Question: at which pressure does the density of Ti2GeSnO8 (P3) reach 2.947 g/cm³, within 0.030 g/cm³? I answer it with r2SCAN calculations in VASP. I can only run the calculations at 0, 1.5, 3 and 6 GPa.

The first setting I try is 0 GPa. Result: 2.525 g/cm³. The value so far is too low. Since pressure raises the density, I moved to 1.5 GPa, which gives 2.793 g/cm³. From a straight line through the last two runs the target should lie at about 2.4 GPa. At 3 GPa, the closest I can use, I get 2.967 g/cm³. That is within the tolerance, so I stop here after three runs.